For KNa2Cl3 (Immm), the question is what strain along [100] under uniaxial stress gives a volume per atom of 24.79 Å³, within 0.02 Å³. Runs at different settings were calculated in GPAW with PBEsol. Calculations can only be carried out at the following settings: 0, +1, +2 and +3 %.

The first run, at 0 %, gives 24.69 Å³. The current result is too low. From physics it is known that stretching a crystal usually gives it more volume. Following this, the next run used +1 % and gave 24.80 Å³.

With this value inside the tolerance, the search is finished. Interpolation between the runs gives about +0.91 % as the setting for exactly 24.79 Å³.